To find the biaxial strain in the (010) plane at which TaNb3As2P2 (Cm) has a density of 8.159 g/cm³ (within 0.010 g/cm³), I ran a series of PET-OMat-S calculations with UPET. We can run the calculation at 0, +0.75, +1.5 and +2.25 % and at no other setting.

Starting at 0 %, the calculation yields 8.229 g/cm³.

The value so far is too high, and since stretching a crystal usually lowers its density, the next setting to try is +0.75 %, which gives 8.161 g/cm³.

That meets the target within the tolerance, so we can stop here.